The target is an electron affinity of 4.39 eV with a tolerance of 0.10 eV, among 11 films with (001) faces that contain oxygen. Calculations use PBE in Quantum ESPRESSO 7.5, one candidate at a time. All structures were taken from an earlier relaxation with PBEsol.

From earlier calculations, the candidates have the following band gaps:

| candidate | crystal structure | film | band gap (eV) |
|---|---|---|---|
| ZrSiO4(001) | – | 8 Å, O at the surface | 4.173 |
| SiGeO4(001) | P-42_1m | 11.1 Å | 1.010 |
| GeO2(001) | rutile | 5.8 Å | 2.332 |
| SnSO(001) | P2_13 | 11.5 Å | 1.055 |
| TaNO(001) | P2_1/c | 5.1 Å | 1.996 |
| Al2SiO5(001) | Cmcm | 9.1 Å | 5.215 |
| Ta2ZnO6(001) | C2 | 5.8 Å | 3.813 |
| ZrO2(001) | rutile | 4.8 Å | 2.556 |
| SiO2(001) | rutile | 6.7 Å | 2.358 |
| HfGeO4(001) | P2/c | 9.9 Å | 2.638 |
| MgO(001) | – | 8 Å, Mg at the surface | 3.606 |

In earlier results on films with (001) faces that contain oxygen, the electron affinity was mostly smaller for those with a larger band gap. This trend guides the choice. We begin with ZrSiO4(001). Its electron affinity comes out as 3.21 eV. The result lies below the target. A crystal with a smaller band gap comes next, MgO(001) (3.606 eV), and gives 1.62 eV. The result for MgO(001) moved away from the target, against the rule of thumb, so the band gap is not all that counts. The search continues. To raise the value, the next choice has a smaller band gap: SnSO(001), with 1.055 eV, giving 5.17 eV. A linear estimate from the last two results places the target near a band gap of 1.616 eV. The closest candidate left is TaNO(001), at 1.996 eV, which yields 4.87 eV. To bring the value down, the next choice has a larger band gap: SiO2(001), with 2.358 eV, giving 4.44 eV. This crystal is the one that was looked for, so the search ends after five runs.